The band gap of ScAgO2 (P6_3/mmc) is to be brought to 2.50 eV, within 0.01 eV, by choosing the biaxial strain in the (0001) plane. r2SCAN calculations in VASP 6.6.1 are used. Runs can be made at -1, -0.5, 0, +0.5 and +1 % only.

At 0 %, the first result is 2.56 eV.

The value is too high. With only one run, the direction is unclear. A run at -1 % gives 2.50 eV.

This is close enough to the target. The search took two runs in all.